The question is which of 10 crystals that contain caesium has a minimum direct gap of 2.52 eV, within 0.20 eV. The minimum direct gap is calculated with HSEsol in VASP, one candidate at a time. Geometries come from a separate, earlier relaxation with PBE. The table gives the known mean atomic mass of every candidate.

| candidate | structure | mean atomic mass (u) |
|---|---|---|
| CsCl | rock salt | 84.2 |
| CsInWMoO8 | P3m1 | 54.6 |
| CsPbI3 | Pnma | 144.2 |
| Cs2SnPbI6 | P4/m | 135.3 |
| Cs2Ni3Se4 | Fmmm | 84.2 |
| CsGeI2Br | Pmmm | 107.8 |
| CsI | CsCl type | 129.9 |
| CsNaF2 | R-3m | 48.5 |
| Cs4TaBiF12 | P-3m1 | 63.9 |
| Cs4PbTeC | R3m | 125.5 |

Among crystals that contain caesium, a higher mean atomic mass mostly goes with a smaller minimum direct gap, according to earlier results. The search uses this trend to pick the next candidate.

1. Calculation starts with CsInWMoO8, whose minimum direct gap comes out at 5.69 eV.
2. A value that is too high calls for a higher mean atomic mass, so CsGeI2Br, whose mean atomic mass is 107.8 u, is calculated next, giving 2.40 eV.

This is the crystal sought, and the search ends.